**Target volume per atom of GaBP2 (P3m1): scan over pressure**

The aim was to find the pressure at which the volume per atom of GaBP2 (P3m1) reached 15.114 Å³, within 0.070 Å³. This was answered with PET-MAD-S 1.6 calculations in UPET 0.3.1. No runs were possible between or beyond the listed settings, which were 0, 1.5, 3 and 6 GPa.

At 1.5 GPa, the first run gave 15.524 Å³.

With the value so far too high, the search moved to the side indicated by the physics, because pressure lowers the volume per atom. The run at 6 GPa gave 14.982 Å³.

With the target between the values at 1.5 GPa and 6 GPa, the next run was placed at 3 GPa. It gave 15.332 Å³.

Between the neighbouring settings 3 GPa and 6 GPa the result passed through 15.114 Å³, but no available setting came within the tolerance. The closest result, 14.982 Å³, came from 6 GPa. A linear estimate put the crossing at about 4.9 GPa.